Finding the pressure at which TiNi2Sn (Heusler) reaches a target bulk modulus

Which pressure gives TiNi2Sn (Heusler) a bulk modulus of 184.5 GPa, allowing 2.0 GPa? The answer comes from calculations with PBEsol, run in VASP. Runs can only be done at 0, 2, 4, 6 and 8 GPa. Nothing in between is available.

The search begins at 0 GPa, with a result of 174.3 GPa. Run 1 was at an end of the available range. The value was too low. The search continues on the one remaining side. Setting 2 GPa gives 183.4 GPa. This lies within the tolerance, and the search ends.